This section asks which pressure gives W (bcc) a lattice parameter a of 3.23 Å, within 0.01 Å, and answers it with GFN1-xTB calculations in tblite 0.8.0. Calculations can be done at 0, 5, 10 and 20 GPa and at no other setting.

A first calculation at 20 GPa yields 3.18 Å. It is known that pressure usually shortens the lattice parameters. With the current value too low, the search continues at 10 GPa, which yields 3.21 Å. A straight line through the two latest results crosses the target near 3.3 GPa. The closest available setting is 5 GPa, and it yields 3.23 Å. The search ends here, after three runs: 5 GPa gives 3.23 Å, close enough to 3.23 Å.

All runs described in this section are collected in the following table in the order they were carried out.

| pressure (GPa) | a (Å) |
|---|---|
| 20 | 3.18 |
| 10 | 3.21 |
| 5 | 3.23 |